We want the strain along [001] under uniaxial stress at which C (diamond) has a maximum zone-centre phonon frequency without LO shift of 1179.4 cm⁻¹, give or take 3.0 cm⁻¹, and find it with MACE-MPA-0 in MACE. Any answer must be taken from the settings that can actually be run, which are -3, -2, -1 and 0 %.

At 0 %, the first value obtained is 1161.0 cm⁻¹. With the first run at the end of the available range and its result too low, the search can only move one way. Next is -1 %, which gives 1178.2 cm⁻¹. That is within the tolerance, and the search is complete.